Looking through crystals that contain bismuth for a given band gap

Here 11 crystals that contain bismuth are checked one at a time for a band gap of 1.97 eV, to within 0.10 eV, using AM05 in SIESTA 5.4.2. Before the calculations, each structure was relaxed with PBEsol.

The mean atomic mass of every candidate is already known and listed below.

\begin{tabular}{lr}
\hline
candidate & mean atomic mass (u) \\
\hline
LaAl2BiO6 (P4/nbm) & 49.78 \\
BiVO4 (I4\_1/a) & 53.99 \\
Al2In2Bi3P (Pmm2) & 117.69 \\
TaPb2BiO6 (Amm2) & 90.03 \\
Cd2Ge2Bi3P (C2) & 128.50 \\
GeBi2Te3Se (Imm2) & 136.05 \\
Ba2TaBiO6 (Amm2) & 76.06 \\
TaGe2BiO6 (Amm2) & 63.12 \\
Ge2BiSbTeSe4 (Cm) & 102.16 \\
Ba2TaBiO6 (C2/m) & 76.06 \\
Sr2NbBiO6 (P4/mmm) & 57.31 \\
\hline
\end{tabular}

We can use a trend seen before in crystals that contain bismuth: a higher mean atomic mass mostly comes with a smaller band gap. It points to the next candidate. First up is Cd2Ge2Bi3P, with a band gap of 0.00 eV. That is below the target. A crystal with a lower mean atomic mass should help, so Ba2TaBiO6 (Amm2) (76.06 u) is next, giving 0.58 eV. Since the result is too low, we turn to LaAl2BiO6, which has a lower mean atomic mass (49.78 u). It gives 2.89 eV. Drawing a straight line through the last two results, the target should lie near a mean atomic mass of 60.25 u. The closest remaining candidate is TaGe2BiO6 (63.12 u), which gave 2.03 eV. Found it after four runs. The search ends.